### The minimum direct gap of crystals that contain magnesium and the search for a wanted value

The aim of this search is to find which of 12 crystals that contain magnesium has a minimum direct gap of 1.92 eV, within 0.10 eV. The minimum direct gap is calculated with r2SCAN+D3(BJ) in the unnamed code for one candidate at a time.

Earlier calculations give the mean nearest-neighbour distance for each candidate, as shown in the following table.

```
candidate           mean nearest-neighbour distance (Å)
MgSnO2 (Imma)                                     2.040
Mg2HfSiO6 (R3)                                    1.871
MgBi2O6 (C2/m)                                    2.012
La2MgSiO6 (R-3)                                   1.957
Li4MgZnSiGeO8 (Pm)                                1.784
Mg2SiSnO6 (R3)                                    1.872
MgHgTe2 (I-42d)                                   2.791
MgSnO3 (R-3)                                      2.032
CaMg3Se4 (Cm)                                     2.585
MgSe (rock salt)                                  2.717
MgZnO2 (Pmc2_1)                                   1.957
MgZnSn2O4 (P4/nmm)                                2.048
```

Among crystals that contain magnesium, earlier results show that those with a larger mean nearest-neighbour distance mostly have a smaller minimum direct gap. This trend guided the choice of candidates.

The search begins with Li4MgZnSiGeO8, for which the calculation gives 4.67 eV.

With the result too high, MgSe is chosen next for its larger mean nearest-neighbour distance of 2.717 Å. It gives 3.59 eV.

This is too high, so a crystal with a larger mean nearest-neighbour distance is tried next: MgHgTe2, whose mean nearest-neighbour distance is 2.791 Å. It gives 1.30 eV.

Within the three runs that were made, no crystal reached the target. The remaining window for the mean nearest-neighbour distance, bounded by 2.717 Å below and 2.791 Å above, follows from the results and from the rule that directed the search, and none of the untried candidates lies inside it. The nearest value obtained was that of MgHgTe2, 1.30 eV.